The question addressed is at which shear strain between [001] and [110] the band gap of C (diamond) comes to 4.275 eV, within 0.006 eV. It is answered with LDA calculations in CP2K. Runs are restricted to 0, +1.12, +2.25 and +3.38 %.

At 0 %, a value of 4.304 eV is obtained in the first run. The first run was made at one end of the available settings, and its value was too high. Only settings on one side remain, so +2.25 % was run next. It gave 4.239 eV. A linear estimate from the last two runs places the target at about +1.0 %. The run is made at +1.12 %, the nearest available setting, and gives 4.278 eV. The tolerance is met, and the search is concluded after three runs.